In this example we search 10 films that contain germanium for one with a minimum direct gap of 0.761 eV, within 0.100 eV. Each candidate's minimum direct gap is calculated in turn with PBEsol in the unnamed plane-wave code. Earlier calculations provide the following values of the mean nearest-neighbour distance for the candidates.

| candidate | crystal structure | film | mean nearest-neighbour distance (Å) |
|---|---|---|---|
| GeSn3C2(11-20) | P3m1 | 3.8 Å | 2.1661 |
| Si2Ge4Sn3C(100) | Imm2 | 4.0 Å | 2.2934 |
| HfGeO4(101) | I4_1/a | 4.4 Å | 1.7978 |
| Al2Ga2GeO8(001) | C2/m | 7.6 Å | 1.8182 |
| ZrGe2O6(10-11) | – | 12 Å, O at the surface | 1.8752 |
| ZrGeO4(010) | Cmmm | 6.7 Å | 1.9090 |
| SiGeO4(100) | Pmn2_1 | 5.6 Å | 1.7156 |
| Ge2SnO6(001) | C2/c | 5.3 Å | 1.7874 |
| GeSnTeSe(11-20) | R3m | 4.2 Å | 2.6574 |
| MgAg2GeTe4(100) | I-42m | 9.5 Å | 2.6215 |

Among films that contain germanium, a larger mean nearest-neighbour distance has mostly gone with a smaller minimum direct gap in earlier results, and this helps us decide what to try next. First, ZrGe2O6(10-11): the calculation gives 3.258 eV. The result is above the target, so the next candidate should have a larger mean nearest-neighbour distance. We choose MgAg2GeTe4(100), with 2.6215 Å, and get 0.551 eV. Since the value is too low, we look for a smaller mean nearest-neighbour distance. GeSn3C2(11-20) has 2.1661 Å, and its result is 0.729 eV. This is within the tolerance, so this crystal is the one we were looking for.